Which of 10 crystals of four elements has a mean nearest-neighbour distance of 2.1335 Å, within 0.0300 Å? The mean nearest-neighbour distance is calculated with PBE in VASP, one candidate at a time.

For every candidate, the mean atomic mass is known in advance:

```
candidate,structure,mean atomic mass (u)
Cd4Ni2Te3Se3,Pm,98.9
Ti3MoSi3Ge,Pm,49.6
ScZnInO4,R3m,41.3
TiNiIr2Si4,Pm,75.4
Sr2ScNbO6,I4/m,40.9
SrSnB2O6,R-3,32.4
AlAgSi2N4,I-4,30.9
ScFeBi2O6,Cm,61.5
Ba2ZrTiO6,P4mm,51.0
ScAlGa2N4,P4mm,33.4
```

Among crystals of four elements, a higher mean atomic mass has mostly gone with a larger mean nearest-neighbour distance in earlier results. The search uses this as a guide.

For the first candidate, Ba2ZrTiO6, the result is 2.1963 Å. Too high. Next comes Ti3MoSi3Ge, whose mean atomic mass is lower at 49.6 u, and it gives 2.4955 Å. Ti3MoSi3Ge moved the result away from the target. Mean atomic mass is evidently not the only factor, and the search continues. Since the result is too high, AlAgSi2N4 is chosen for its lower mean atomic mass (30.9 u). It gives 1.8461 Å. A straight line through the last two results puts the target at a mean atomic mass of about 39.2 u. Of those left, Sr2ScNbO6 comes nearest (40.9 u), and it gives 2.1357 Å. This is within the tolerance of the target, so this crystal is the one sought.